## The mean nearest-neighbour distance of GaInN2 (P4/mmm) as a function of the pressure

The aim of this part is to find the pressure at which the mean nearest-neighbour distance of GaInN2 (P4/mmm) reaches 2.158 Å, to within 0.003 Å, using PBEsol+D3(BJ) calculations in GPAW. Only the settings 0, 5, 10 and 20 GPa were available for the runs.

I started with a run at 0 GPa, which gives 2.217 Å.

It is known that pressure usually brings the atoms closer together. As the current value was too high, this pointed towards 5 GPa, and that run returned 2.201 Å.

According to a straight line through the last two points, the target lies at about 18.4 GPa. The nearest setting that can be used is 20 GPa, which gives 2.160 Å.

Since this result lies within the tolerance, the search was complete after three runs.